Using PBEsol in Quantum ESPRESSO, the strain normal to the plane of WMoN2 (P-6m2) is calculated at several values of the biaxial strain in the (0001) plane until it comes to 1.8 %, within 0.2 %. Only the following settings can be run: -2.4, -1.2, +1.2 and +2.4 %.

The first run, at −1.2 %, gives 0.9 %. The value so far is too low. Since a crystal that is stretched in a plane usually gets thinner across it, the next setting should lie on the side that corrects this, so the next run uses −2.4 %. It gives 1.8 %. That is close enough to the target 1.8 %, and the search ends after two runs.